To find the biaxial strain in the (001) plane at which MnN (I4/mmm) has a maximum lasting d-shell moment of 3.539 μB (within 0.020 μB), I ran a series of PBEsol+DMFT calculations in w2dynamics 1.1.5 on the bands of Quantum ESPRESSO 7.5. The crystal structures had been relaxed with PBEsol before these calculations. The DMFT results are for the paramagnetic state at 600 K. No settings other than -1, 0, +1 and +2 % can be used for the runs.

At +1 %, the calculation gives 3.425 μB. Too low, but with only one run the direction is unknown. A run at -1 % gave 3.158 μB. Linearly, the target would be reached at about +1.9 %. The nearest setting available is +2 %, and it yields 3.533 μB. This meets the target within the tolerance. The search is complete after three runs.